**Search among crystals that contain arsenic for a crystal with a prescribed effective electron mass**

The question addressed was which of 12 crystals that contain arsenic attains an effective electron mass of 0.097 mₑ, within 0.010 mₑ. The effective electron mass was calculated successively for single candidates, using LDA with GPAW. The geometries used were obtained from a preceding relaxation with PBE. For each candidate, the band gap was determined in earlier calculations. These values are listed in the following table.

```
candidate	structure	band gap (eV)
Ga8As3P5	Pm	0.76
PbSbAsO6	P312	1.86
Al2Ga2AsP3	Cm	1.10
Al5GaAsP5	Pmm2	1.33
Al2InAs2P	Imm2	0.93
AlInAsP	Pmm2	0.70
Al4Sb3As	P-4m2	0.78
Al4Sb2AsP	Cm	0.88
Al6Sb2As3P	Cm	0.80
Al2GaAs2P	I-4m2	1.17
Al4Ga4As5PN2	Cm	0.34
Al5GaAs5P	Pm	1.23
```

In earlier results for crystals that contain arsenic, candidates with a larger band gap mostly showed a larger effective electron mass as well. The search is directed accordingly.

The first candidate was AlInAsP, for which an effective electron mass of 0.070 mₑ was obtained. A result below the target was obtained, so Ga8As3P5 was selected, having a larger band gap of 0.76 eV. The calculation gave 0.070 mₑ. The value falls short of the target. Accordingly, Al6Sb2As3P, whose band gap is larger at 0.80 eV, was calculated next and yielded 0.348 mₑ. A result above the target was obtained, so Al4Sb3As was selected, having a smaller band gap of 0.78 eV. The calculation gave 0.087 mₑ. This crystal is therefore the one that was sought, and the search is ended.